### Which biaxial strain in the (001) plane gives CaIrO3 (Cmcm) the volume per atom we want?

For CaIrO3 (Cmcm), the aim is a volume per atom of 11.732 Å³, within 0.020 Å³. The question is what biaxial strain in the (001) plane gets there, and PET-OMat-S calculations in UPET 0.3.1 answer it. The search is confined to -1, -0.5, 0, +0.5 and +1 %, as these are the only settings at which runs can be made.

The first run, at 0 %, gives 11.634 Å³. It is well established that stretching a crystal usually gives it more volume. Given that the current value is too low, +1 % is the natural next choice, and it yields 11.808 Å³. The last two points, joined by a straight line, suggest about +0.56 %. Taking the nearest setting, +0.5 %, the result is 11.721 Å³. Close enough: the search is complete.